Question: at what share of Se replaced by S is the lattice parameter c of AlAgSe2 (I-42d) equal to 10.329 Å, within 0.030 Å? Method: r2SCAN calculations with the unnamed code. The choice is limited to 0, 25, 50, 75 and 100 %, the only settings at which runs can be made.

The first run, at 0 %, gives 10.930 Å. The first result, taken at an end of the range, was too high. That leaves settings on one side only, so we go on with 25 %, which yields 10.764 Å. Draw a straight line through the last two results: it hits the target near 91 %. The nearest setting we can use is 100 %, and it gives 10.345 Å. This meets the target within the tolerance, and the search ends.